### On the choice of strain along [0001] under uniaxial stress that gives InAlN2 (R3m) a desired density

Calculations with PBE in VASP 6.6.1 are used to determine the strain along [0001] under uniaxial stress at which InAlN2 (R3m) attains a density of 5.33 g/cm³, to within 0.01 g/cm³. At our disposal are runs at the settings -1.6, -0.8, 0, +0.8 and +1.6 % and at no others, and it is within this set that the answer has to be found.

A first calculation at 0 % yields 5.31 g/cm³.

It is known that stretching a crystal usually lowers its density. With the current value too low, this fixes the side on which the search must continue, and the run with -0.8 % returned 5.33 g/cm³. With this value inside the tolerance, the search comes to an end.